The aim here is to find the biaxial strain in the (001) plane at which the mean nearest-neighbour distance of Zr2HfNb2N5 (Immm) comes to 2.2181 Å, within 0.0006 Å. Each step is a PBEsol calculation run in Quantum ESPRESSO. Calculations are available only at 0, +1, +2 and +3 %, so the answer has to be one of these settings.

We begin at 0 % and obtain 2.2148 Å. Because stretching a crystal usually moves its atoms apart and the current value is too low, the search moves to +2 %. The result there is 2.2224 Å.

Drawing a straight line through the last two results, we expect the target near +0.9 %. We therefore run at +1 %, the closest available setting, and obtain 2.2178 Å. This lies within the tolerance, so 2.2181 Å counts as reached after three runs in total.